## A target band gap in crystals that contain germanium

Which of these 10 crystals that contain germanium has a band gap of 1.5 eV, within 0.2 eV? We'll check them one by one, using PBE+D3 in Quantum ESPRESSO. Structures first, then these numbers. The structures were relaxed with PBE. Here's the mean atomic mass of each candidate. That part is known already.

```
candidate	mean atomic mass (u)
GeO2 (P3_221)	34.88
GeSn2C (P-4m2)	80.52
KAlGeO4 (P6_3)	28.96
RbKAl2Ge2O8 (P3)	32.27
GeSe2 (I-42d)	76.86
LaGe2 (I4_1/amd)	94.72
Si2GeO6 (C2)	24.98
GeSnO4 (Pmn2_1)	42.56
Mg4SiGe (R-3m)	32.99
Si3GeSnC3 (P3m1)	38.95
```

We look at earlier results for crystals that contain germanium. Those with a higher mean atomic mass mostly show a smaller band gap. So we choose with that in mind. For RbKAl2Ge2O8, the band gap is 3.8 eV. That's our starting point. Above target. Next is GeSe2, whose mean atomic mass is higher, at 76.86 u. We get 1.6 eV. That is close enough to 1.5 eV. We are done after two runs.